Target: a mean nearest-neighbour distance of 2.531 Å for Nb2Cd3P4 (P-43m), within 0.006 Å, reached by adjusting the share of P replaced by Sb. Method: PET-OMAD-S, in UPET 0.3.1. Within this protocol, a run can be made at each of 0, 25, 50, 75 and 100 %, and at no setting outside this list.

A first calculation at 25 % returns 2.489 Å. The value lies below the target, and a single point does not tell the direction, so we try 50 % next and obtain 2.515 Å.

From the last two results a linear estimate of 65 % follows. The nearest available setting to this is 75 %, which gives 2.529 Å. The deviation from the target is now within the tolerance. The search therefore ends after three runs.